## Finding the strain along [1-100] under uniaxial stress at which WSeS (P-3m1) reaches a target effective hole mass

At which strain along [1-100] under uniaxial stress does the effective hole mass of WSeS (P-3m1) reach 0.929 mₑ, within 0.010 mₑ? This question is answered by calculations with GFN1-xTB in tblite. The setup permits calculations at -1.2, 0, +1.2 and +2.4 %, and no other values can be chosen.

Starting at 0 %, the value comes out as 1.015 mₑ. The value is above the target, and one run alone does not indicate the direction of change. A second run at +1.2 % gives 0.933 mₑ. The result falls within the tolerance, and the search stops after two runs.